Using r2SCAN in the unnamed code, we look for the biaxial strain in the (110) plane at which the volume per atom of CuPd (CsCl type) equals 13.02 Å³ to within 0.03 Å³. Keep in mind that calculations are available only at -1.5, 0, +1.5 and +3 %, so the answer has to be one of these settings.

At 0 %, the first calculation yields 13.23 Å³. So far the result is too high. Recall that stretching a crystal usually gives it more volume. Following that, we try -1.5 % next and obtain 13.00 Å³. That is within the tolerance, which ends the search after two runs. If we interpolate between the runs, we expect precisely 13.02 Å³ at about -1.37 %.